The biaxial strain in the (110) plane at which Cu2ZnSnS4 (I-4) reaches a target mean nearest-neighbour distance

Which biaxial strain in the (110) plane gives Cu2ZnSnS4 (I-4) a mean nearest-neighbour distance of 2.3019 Å, within 0.0010 Å? We address this with PBEsol calculations in VASP 6.6.1. Calculations are available only at 0, +0.8, +1.6 and +2.4 %.

Our first run uses +0.8 % and returns 2.3090 Å.
The current result is too high. It is known that stretching a crystal usually moves its atoms apart. This points to 0 %, which yields 2.3024 Å.
The target, 2.3019 Å, is thus met within the tolerance. In total the search took two runs.